## Finding a chosen mean nearest-neighbour distance among crystals of two elements

Question: which of 14 crystals of two elements has a mean nearest-neighbour distance of 2.256 Å, within 0.030 Å? The mean nearest-neighbour distance is calculated for one candidate at a time, with AM05 in SIESTA. Candidates with their known mean atomic mass:

```
candidate   structure  mean atomic mass (u)
AgW              Cmmm                 145.9
NiTe2       CdI2 type                 104.6
LiAu3          I4/mmm                 149.5
Ga2S3            Imm2                  47.1
Ga2Se3           Imm2                  75.3
NaPb3      Cu3Au type                 161.1
Bi3Sb              Cm                 187.2
AlCd2          I4/mmm                  83.9
Si11C            Pmm2                  26.7
SiGe            I-4m2                  50.4
AlSb         wurtzite                  74.4
TiO2           P6_222                  26.6
SiSn             Imm2                  73.4
Zn3Ge          I4/mmm                  67.2
```

For crystals of two elements, earlier results link a higher mean atomic mass with a larger mean nearest-neighbour distance in most cases. Candidates are picked with this in mind.

The first calculation, for LiAu3, gives 2.793 Å. Since the value is too high, a crystal with a lower mean atomic mass is chosen next. This is Ga2Se3, with 75.3 u, and it gives 2.406 Å. A straight line through the last two results puts the target at a mean atomic mass of about 46.5 u. Nearest among those left is Ga2S3 (47.1 u), which gives 2.267 Å. Close enough to 2.256 Å, so this crystal is the answer. Stopped after three runs.